Find the strain along [100] under uniaxial stress that brings the mean nearest-neighbour distance of TaV2W3 (Cmmm) to 2.650 Å within 0.001 Å. Calculations use PET-OMat-S in UPET 0.3.1. Restrict the search to -1.5, -0.75, 0, +0.75 and +1.5 %, since these are the only settings at which runs can be carried out.

We start at 0 % and obtain 2.655 Å.

So far the result is too high, and stretching a crystal usually moves its atoms apart. This points to -1.5 %, where we obtain 2.650 Å. That is close enough to the target, so we stop here.